The search concerns 15 crystals that contain nitrogen, and the goal is a band gap of 4.88 eV, within 0.20 eV. With HSEsol in the unnamed plane-wave code, the candidates are calculated one at a time. The structures used here are those obtained from a preceding relaxation with rVV10. Already available for all candidates is the mean atomic mass, listed in the following table.

```
candidate,mean atomic mass (u)
AlB5N6 (P-6m2),13.76
GaB3Sb2N2 (Pmm2),46.71
GaB3As2N2 (Pmm2),35.00
InB2N3 (C2/m),29.74
Ga2IN (P3m1),70.09
AlB2N3 (Amm2),15.10
GaB3P2N2 (Pmm2),24.01
ScB2N3 (C2/m),18.10
AlBN2 (P-6m2),16.45
Al2B2PN3 (P-6m2),18.57
AlB2N3 (C2/m),15.10
Al2B2SbN3 (P-6m2),29.92
InB5N6 (P-6m2),21.08
Al2B2AsN3 (P-6m2),24.07
BN (P6_3/mmc),12.41
```

Within crystals that contain nitrogen, earlier results show the band gap mostly falling as the mean atomic mass rises, so that a higher mean atomic mass points to a smaller band gap. This guides the selection. For AlB5N6, the first candidate, the calculation gives 4.65 eV. With the last value too low, BN is taken next, as its mean atomic mass (12.41 u) is lower. The calculation yields 4.78 eV. With this result inside the tolerance, the search among the crystals stops here.